This search looks for the biaxial strain in the (0001) plane at which the band gap of K2TaNbO6 (R3m) equals 2.539 eV, with a tolerance of 0.005 eV. The calculations are done with r2SCAN in Quantum ESPRESSO. Prior to the calculations, each structure was relaxed using LDA. Runs can be performed at -2.25, -1.5, -0.75 and 0 % and at no other settings.

The search begins at -1.5 %, which gives 2.485 eV.

The value is below the target, but the direction of change is not yet known. At 0 %, a second run gives 2.540 eV.

This meets the tolerance. The search is complete.